**A search over the biaxial strain in the (0001) plane for a target minimum direct gap of AlGa5N6 (P3m1)**

At which biaxial strain in the (0001) plane does AlGa5N6 (P3m1) attain a minimum direct gap of 2.193 eV within 0.006 eV? I address this question with PBEsol in VASP. Only the settings -2.4, -1.2, 0, +1.2 and +2.4 % could be computed, so the answer has to be chosen from among them.

I begin at 0 %, where I find 2.139 eV. Since the result is too low and one run does not indicate the direction, I add a run at -2.4 %, which gives 2.196 eV. This is close enough to 2.193 eV to meet the tolerance, and I stopped there. By interpolation between the runs, a value of exactly 2.193 eV corresponds to roughly -2.27 %.